Which of 11 films with (10-10) faces has a density of states near the Fermi level of 0.800 states/eV per atom, within 0.060 states/eV per atom? This is found by calculations with PBE in CP2K, one candidate at a time.

For each candidate, mean nearest-neighbour distance has already been calculated. The results are given in the table.

\begin{tabular}{lrrr}
\hline
candidate & crystal structure & film & mean nearest-neighbour distance (Å) \\
\hline
HfTa2C3(10-10) & P-3m1 & 11.0 Å & 2.111 \\
WN(10-10) & NiAs type & 7.3 Å & 2.135 \\
AlNi(10-10) & R-3m & 5.5 Å & 2.422 \\
PdRu(10-10) & – & 9 Å, Ru at the surface & 2.659 \\
TaN(10-10) & P-62m & 7.5 Å & 2.084 \\
NiS(10-10) & NiAs type & 14.9 Å & 2.352 \\
GaB2P3(10-10) & – & 8 Å, Ga at the surface & 2.035 \\
Ni3Te2Se(10-10) & – & 10 Å, Se at the surface & 2.556 \\
ZrTi2(10-10) & P6/mmm & 4.0 Å & 2.698 \\
Ti(10-10) & hcp & 12.7 Å & 2.855 \\
Pd3Te4S2(10-10) & – & 10 Å, S at the surface & 2.575 \\
\hline
\end{tabular}

Earlier results are available for films with (10-10) faces. They show that those with a larger mean nearest-neighbour distance mostly have a higher density of states near the Fermi level, and the candidates are chosen accordingly. First, TaN(10-10) is calculated. The result is 0.376 states/eV per atom. The value is too low. The next candidate, WN(10-10), has a larger mean nearest-neighbour distance (2.135 Å). For it, 0.445 states/eV per atom is obtained. A linear estimate points to a mean nearest-neighbour distance of about 2.397 Å. Among the remaining crystals, AlNi(10-10) is closest (2.422 Å). For it, 0.763 states/eV per atom is found. The target of 0.800 states/eV per atom is met by this crystal. The search stops here.